### Finding the share of Si replaced by Sb at which SiO2 (C2) reaches a target gap between filled and empty levels

Target: a gap between filled and empty levels of 0.55 eV for SiO2 (C2), with a tolerance of 0.02 eV. We vary the share of Si replaced by Sb and calculate each case with LDA in SIESTA 5.4.2. We used structures already relaxed with PBEsol and did not relax them again. Only 0, 5, 12.5 and 25 % are possible settings for a run here.

The first calculation is at 5 %, and it gives 0.59 eV.

That is too high. One run does not tell us which way to go, so we try 12.5 % next and get 0.48 eV.

The two neighbouring settings 5 % and 12.5 % give results on either side of 0.55 eV, and both are outside the tolerance. 5 % is the nearer of the two, with 0.59 eV. If we connect the two results with a straight line, it meets 0.55 eV at about 7.7 %.